Our task is to find the biaxial strain in the plane normal to [001] that brings the shortest interatomic distance of MoSi2 (P6_222) to 2.488 Å, within 0.002 Å. Each trial is a calculation with r2SCAN, run in the unnamed code. Only a fixed set of settings can be run: -4.86, -4.7, -3.6, -2.29 and 0 %.

At 0 %, the starting point, the value comes out as 2.550 Å.

Here the result is too high. Since stretching a crystal usually moves its atoms apart, we can tell where to look rather than guess. The next run uses −2.29 %, and it yields 2.548 Å.

The direction was right and the step too short. A run further on, at −4.7 %, gives 2.489 Å.

That value is near enough to the target, so we stop after three runs.